To locate the strain along [010] under uniaxial stress giving a band gap of 7.43 eV (within 0.01 eV) for MgHf2O5 (Cmcm), a series of PBE0@PBE calculations was run in GPAW. Structural relaxation had been carried out beforehand with r2SCAN, and those structures were used without change. The grid of settings comprised -2.4, -1.6, -0.8 and 0 % only.

The first run, at -2.4 %, gave 7.49 eV.

Since the result from the extreme setting used first was too high, all remaining candidates lay on one side of it. The run with -1.6 % followed and yielded 7.43 eV. With this result inside the tolerance, the search ended.